Selecting a crystal by minimum direct gap from crystals of three elements

The question here is which of 10 crystals of three elements has a minimum direct gap of 2.2 eV, within 0.2 eV. I calculated the minimum direct gap for one candidate at a time with revPBE in VASP. I took the structures from an earlier relaxation with PBEsol.

Below, each candidate is listed with its mean atomic mass, which is already known.

```
candidate  structure  mean atomic mass (u)
ScAlN2          P3m1                  25.0
GeSn3O8           P2                  46.4
Ti3GeO8           P2                  28.7
Y2Si2O7       P2_1/m                  31.5
Ga7As3P4          R3                  59.8
Ga3Sb2P         Imm2                  80.6
Rb2Pd3Se4       Fddd                  89.6
Zr3GeO8        P-43m                  39.5
YAlO3           Pnma                  32.8
LaTaO4        P2_1/c                  64.0
```

Earlier results show a tendency among crystals of three elements: a higher mean atomic mass mostly goes with a smaller minimum direct gap. This served as a guide for the choice. A first calculation for Zr3GeO8 gave 4.2 eV. To bring the value down, I chose LaTaO4, whose mean atomic mass is higher at 64.0 u. Its result was 3.6 eV. The value was too high. Ga3Sb2P has a higher mean atomic mass (80.6 u) and gave 0.2 eV. The search produced no crystal with the desired property. The closest value, 3.6 eV, was obtained for LaTaO4. According to the computed results and the selection rule, a suitable crystal should have a mean atomic mass between 64.0 u and 80.6 u, but none of the candidates still untried has a mean atomic mass in that range.